## Finding the share of Se replaced by S that gives ZrHfSe4 (single layer) a chosen band gap

For ZrHfSe4 (single layer), we look for the share of Se replaced by S at which the band gap equals 0.72 eV within 0.02 eV. Each run uses PBE in GPAW 26.7.0. The calculations cover only the settings 0, 37.5, 62.5, 75 and 100 %.

The first run, at 37.5 %, gives 0.67 eV.

The value falls short of the target, and one point alone gives no direction. We therefore run at 62.5 % and find 0.78 eV. The search ends without a setting inside the tolerance. The results for 37.5 % and 62.5 %, which are adjacent, bracket the target 0.72 eV. Of these, 37.5 % comes closest and gives 0.67 eV. Interpolating linearly between them yields about 49 % for the target.